Picking one of the films with (001) faces by its ionisation energy

Out of 10 films with (001) faces, we wanted the one whose ionisation energy is 8.169 eV, give or take 0.200 eV. Each candidate was calculated in turn with PBE, using Quantum ESPRESSO.

Previous calculations provide the band gap of all candidates, as follows:

```
candidate	crystal structure	film	band gap (eV)
SiO2(001)	P4_12_12	8.9 Å	3.627
TiGe2O6(001)	C2	17.6 Å	3.942
TaAlO4(001)	P2/c	9.9 Å	3.005
SrS(001)	–	12 Å, Sr at the surface	2.563
Ba2TiO4(001)	I4/mmm	6.7 Å	1.888
Li2InCuP2(001)	–	7 Å, Li at the surface	0.649
CaWO4(001)	I4_1/a	5.8 Å	4.291
Si(001)	diamond	12.3 Å, H-capped	1.119
Hg(001)	bcc	7.6 Å	1.385
HfSnO4(001)	P2/c	10.6 Å	2.132
```

Among films with (001) faces, a larger band gap has mostly gone with a higher ionisation energy in earlier results. I used that to guide the choice. Starting with HfSnO4(001), the calculated ionisation energy is 5.935 eV. This is less than the target, which points toward a larger band gap. SiO2(001), with 3.627 eV, gives 8.092 eV. This is close enough to the target of 8.169 eV, so the search ends here, after two runs.